For MnCO3 (R-3c), the goal is a minimum direct gap of 2.147 eV within 0.007 eV, and PBEsol calculations in VASP 6.6.1 are used to find the strain along [0001] under uniaxial stress that achieves it. Runs were possible at -2, -1, 0, +1 and +2 % and at no other settings, which limits the question to these points.

A first calculation at 0 % gives 2.107 eV. That value falls short of the target, but one run alone does not tell which way to move, so we add a run at +2 %, which gives 2.180 eV. The straight line through the two latest points crosses the target at about +1.1 %, and the nearest available setting, +1 %, yields 2.143 eV. This lies within the tolerance, so the search ends here.